Goal: a volume per atom of 11.35 Å³ (tolerance 0.02 Å³) for ZnGa4CdO8 (F-43m), by adjusting the biaxial strain in the (001) plane. Method: SevenNet-l3i5 in SevenNet. Calculations can be carried out at -4.5, -3, -1.5 and 0 % and at no other setting.

The first run, at 0 %, gave 11.41 Å³.

The value so far is too high. Since stretching a crystal usually gives it more volume, I moved to -1.5 %, which gave 11.30 Å³. I found no setting that gives 11.35 Å³ within the tolerance. The settings -1.5 % and 0 % are adjacent, and their results lie on either side of the target without reaching it. Of the two, -1.5 % comes closest with 11.30 Å³. Interpolating linearly, the target would be reached at about -0.8 %.